## Band gap across crystals of space group P3m1 that contain sulfur: looking for a match to the target

We looked for a crystal among 8 crystals of space group P3m1 that contain sulfur whose band gap is 1.214 eV, within 0.050 eV, calculating one candidate at a time using PBEsol in VASP 6.6.1.

The candidates are listed below together with their mean atomic mass, which was already available.

| candidate | mean atomic mass (u) |
|---|---|
| ZnBeHgS3 | 61.9 |
| Mg5HgSe2S4 | 50.7 |
| MnZnS2 | 46.1 |
| MgHg5Se3S3 | 113.4 |
| Mn2NiSe2S | 59.8 |
| Mg5Cd3S8 | 44.7 |
| Hg6Se5S | 135.9 |
| Hg3Te2S | 148.2 |

The choice is guided by earlier results for crystals of space group P3m1 that contain sulfur. In these, crystals with a higher mean atomic mass mostly have a smaller band gap.

A first calculation for Mn2NiSe2S yields a band gap of 0.000 eV. The value falls short, which points to a crystal with a lower mean atomic mass. Next is Mg5Cd3S8 (44.7 u), giving 1.727 eV. A linear estimate from the last two results points to a mean atomic mass near 49.2 u. The closest remaining candidate is Mg5HgSe2S4, at 50.7 u, which yields 1.206 eV. That matches the target of 1.214 eV, and the search ends with this crystal.